Finding the thickness of a hydrogen-capped film with (10-10) faces at which SiC (wurtzite) reaches a target band gap

The aim of this part is to find the thickness of a hydrogen-capped film with (10-10) faces at which the band gap of SiC (wurtzite) reaches 3.26 eV, to within 0.04 eV, using optB88-vdW calculations in CP2K 2026.2. Before these calculations, the structures of the crystals had been relaxed with a different method, PBE. Only the settings 5.4, 8, 10.7 and 13.4 Å were available for the runs.

At 10.7 Å, the first calculation gives 3.02 eV. Since the value is too low and a single run cannot tell which direction to move in, a second run at 5.4 Å was needed, and it gives 3.72 eV. Since the results at 5.4 Å and 10.7 Å lie on either side of the target, the next step is 8 Å, which lies between them and gives 3.26 eV. This is close enough to the target of 3.26 eV, so the search ended after three runs.